To establish the shear strain between [001] and [010] that gives WMo2N3 (C2/m) a mean nearest-neighbour distance of 2.147 Å (tolerance 0.002 Å), a series of PBE calculations was performed with VASP. Runs are available at 0, +2.25, +4.5 and +6.75 % and at no other settings.

An initial calculation at 0 % returned 2.176 Å. An extreme setting was used for the first run, and its value exceeded the target. The remaining candidates therefore all lay to one side of it. Moving to +2.25 % gave 2.164 Å.

The last two results, joined by a straight line, point to about +5.4 %. A calculation at the nearest available setting, +4.5 %, gave 2.147 Å. With this value inside the tolerance, the search was concluded.